Finding the biaxial strain in the (001) plane that gives LaAgW2O8 (C2/m) a chosen volume per atom

For LaAgW2O8 (C2/m), the question is which biaxial strain in the (001) plane gives a volume per atom of 13.649 Å³ within 0.020 Å³. It is answered with PET-OMAD-S calculations, run in UPET. The choice is limited to -3, -2, -1 and 0 %, since these are the only settings at which runs can be made.

The result of the first run, at 0 %, is 13.999 Å³. It is known that stretching a crystal usually gives it more volume. As the value obtained so far is too high, the search moves to -1 %, and the result there is 13.868 Å³. A linear estimate from the last two results places the target near -2.7 %, so the next run is at -3 %, the closest setting. It gives 13.656 Å³. The target of 13.649 Å³ is met at -3 %, with a value of 13.656 Å³, after three runs.